This memo covers a search through 12 crystals of two elements for an electronic permittivity of 1.789, with a tolerance of 0.200. I run PBE calculations in Quantum ESPRESSO on one candidate at a time. Structural relaxation was done separately, with PBEsol, before the calculations reported here.

The table below lists the band gap of each candidate from earlier calculations.

| candidate | band gap (eV) |
|---|---|
| AlN (zinc blende) | 3.3 |
| SrF2 (fluorite) | 7.1 |
| BeF2 (P3_121) | 8.5 |
| BeO (wurtzite) | 7.7 |
| Si3N4 (Fd-3m) | 3.4 |
| GaP (zinc blende) | 1.6 |
| CsH (rock salt) | 2.3 |
| PbBr2 (rutile) | 2.5 |
| ScF3 (ReO3 type) | 6.3 |
| TiO2 (P4_2/mnm) | 1.9 |
| SiO2 (P3_221) | 5.8 |
| GaN (wurtzite) | 2.0 |

Earlier results for crystals of two elements show that those with a larger band gap mostly have a lower electronic permittivity. This relation guides the choice among the candidates.

1. First run: PbBr2, giving 5.049.
2. The value lies above the target, which points to a larger band gap. The next candidate is SiO2, with 5.8 eV, and it yields 2.464.
3. A linear estimate from the last two results points to a band gap near 6.7 eV. The closest remaining crystal is SrF2, at 7.1 eV, which gives 2.247.
4. Above the target, so next comes BeO, whose band gap is larger at 7.7 eV. It gives 3.095.
5. This is against the rule of thumb: BeO lies further from the target than before. Other factors besides band gap play a part, so I keep searching. Since the result is above the target, I picked a crystal with a larger band gap: BeF2, at 8.5 eV. It gives 1.822.

The result meets the target value 1.789, so this is the crystal I was looking for.